## Finding the biaxial strain in the (001) plane at which NaTaO3 (cubic perovskite) reaches a chosen density

For NaTaO3 (cubic perovskite), the question is what biaxial strain in the (001) plane gives a density of 6.45 g/cm³, within 0.02 g/cm³. Runs at different settings were calculated in VASP with r2SCAN. No settings other than 0, +1, +2 and +3 % can be used in the calculations.

At 0 %, the first calculation gives 6.79 g/cm³.

Because stretching a crystal usually lowers its density, and the value at this point is too high, it makes sense to move to +2 %. This run gave 6.57 g/cm³.

The last two results suggest, using a straight line, that the target lies at about +3.1 %. The run at +3 %, the nearest available setting, gives 6.46 g/cm³.

Since this lies within the tolerance, no further runs are needed.